### Dependence of the uniaxial stress of Sc2V2SiGe (P4mm) on strain along [100] under uniaxial stress

Calculations with PBE in the unnamed plane-wave code are used to find the strain along [100] under uniaxial stress at which Sc2V2SiGe (P4mm) has a uniaxial stress of 0.220 GPa, within 0.040 GPa. Only the settings -2, -1, +1 and +2 % are available for runs.

The first run, at −2 %, gives 0.381 GPa. The first run was made at one end of the available settings, and its value was too high. Only settings on one side remain, so +1 % was run next. It gave −0.285 GPa. A linear estimate from the last two runs places the target at about −1.3 %. The run is made at −1 %, the nearest available setting, and gives 0.224 GPa. The target of 0.220 GPa is thereby met within the tolerance. No further runs are needed.